The question is at which biaxial strain in the (111) plane the density of AlP (zinc blende) reaches 2.321 g/cm³, within 0.004 g/cm³. I answered it with calculations using GFN1-xTB in tblite 0.8.0. As for the grid, it covers -2.4, -1.6, -0.8 and 0 % and nothing in between, since no other settings could be run.

The first run, at 0 %, gives 2.238 g/cm³. Here the physics helps: stretching a crystal usually lowers its density. With the current value too low, the search moves to -1.6 %, giving 2.291 g/cm³. Linearly, the last two runs point to about -2.51 %. I used -2.4 %, the nearest setting, and got 2.319 g/cm³. Close enough: the result is within tolerance, and three runs were needed in total.